For MgCd4HgSe6 (Cm), we look for the share of Se replaced by S that brings the lattice parameter c to 9.86 Å, within 0.02 Å. Each setting is calculated with PBEsol, using VASP 6.6.1. The calculations are limited to 0, 33.3, 50, 83.3 and 100 %, and no other settings are possible.

Starting at 100 %, the value comes out as 9.78 Å. First run: extreme setting, value too low. Only the settings on one side remain, so 50 % comes next. Result: 10.00 Å.

From the last two results, a straight line meets the target at roughly 82 %. The run at 83.3 %, the closest available, gives 9.85 Å. With this, the target 9.86 Å is met within the tolerance. The search is complete.